### Selecting a crystal by lattice parameter a from crystals of space group I4/m that contain oxygen

Which of 13 crystals of space group I4/m that contain oxygen has a lattice parameter a of 5.388 Å, within 0.020 Å? The lattice parameter a is calculated with LDA in SIESTA, one candidate at a time. Known values of the mean atomic mass for all candidates:

| candidate | mean atomic mass (u) |
|---|---|
| Ba2CaMoO6 | 50.67 |
| TaSn2SbO6 | 63.61 |
| Sr2ZrHfO6 | 54.09 |
| Ca2VSbO6 | 34.89 |
| Sr2SnPbO6 | 59.71 |
| Sr2ZrSnO6 | 48.12 |
| Ba2CaWO6 | 59.46 |
| Sr2RuSnO6 | 49.10 |
| Sr2LiReO6 | 46.44 |
| Sr2ZrNbO6 | 45.54 |
| Sr2HfSnO6 | 56.84 |
| Ca2TaBiO6 | 56.61 |
| Ca2VBiO6 | 43.61 |

For crystals of space group I4/m that contain oxygen, earlier results link a higher mean atomic mass to a larger lattice parameter a in most cases. The choice of the next candidate follows this trend. The calculation for Sr2ZrHfO6 comes first and yields 5.672 Å. The value is too high. With a lower mean atomic mass of 34.89 u, Ca2VSbO6 is next and gives 5.384 Å. Its result meets the target of 5.388 Å within the tolerance, and the search among the crystals ends.